A crystal of the required minimum direct gap among crystals of 5 elements

Out of 10 crystals of 5 elements, the aim was to find one with a minimum direct gap of 2.84 eV, allowing 0.04 eV. Candidates were calculated one after another with PBE0 in the unnamed code. Before these calculations, the crystal structures had been relaxed with PBE.

For every candidate, the mean atomic mass had been known beforehand. The table below gave it.

| candidate | structure | mean atomic mass (u) |
|---|---|---|
| In2Tl2IBr2Cl | P4mm | 120.07 |
| In2Ag2IBr2Cl | P4mm | 95.94 |
| NaLaTi4Pb2O12 | P-42m | 47.99 |
| Ba2NaLaTi4O12 | P4/mmm | 41.00 |
| HfTiGaCuO6 | R3 | 45.56 |
| HfTiAlCuO6 | R3 | 41.29 |
| HfTiInCuO6 | R3 | 50.07 |
| K2In2IBr2Cl | P4mm | 78.75 |
| ScHfTiCuO6 | R3 | 43.09 |
| NaCa2LaTi4O12 | P-42m | 31.28 |

Earlier data on crystals of 5 elements showed a higher mean atomic mass mostly paired with a smaller minimum direct gap. The next candidate was chosen with this in mind.

A first run was made for NaCa2LaTi4O12, giving 4.09 eV. The last value exceeded the target, so In2Ag2IBr2Cl, with its higher mean atomic mass of 95.94 u, was calculated next, giving 3.25 eV. Since the last result was too high, a candidate with a higher mean atomic mass was taken. For In2Tl2IBr2Cl (120.07 u), 2.82 eV was obtained. With the value inside the tolerance around the target of 2.84 eV, this crystal was the answer, found after three runs.